**Setting pressure to reach a chosen maximum zone-centre phonon frequency without LO shift in NbO2 (I4_1/a)**

For NbO2 (I4_1/a), the question is which pressure yields a maximum zone-centre phonon frequency without LO shift of 789.8 cm⁻¹, within 1.0 cm⁻¹. The answer is sought through r2SCAN calculations performed with the unnamed plane-wave code. The runs were restricted to 0, 1.5, 3 and 6 GPa, and no other settings can be evaluated.

The run at 0 GPa returns 776.6 cm⁻¹.

An extreme setting was used for the first run, and the resulting value fell short of the target. The remaining settings all lie on one side of it. Of these, 3 GPa came next and gave 789.4 cm⁻¹. The search is complete after two runs: 3 GPa gives 789.4 cm⁻¹, meeting the target.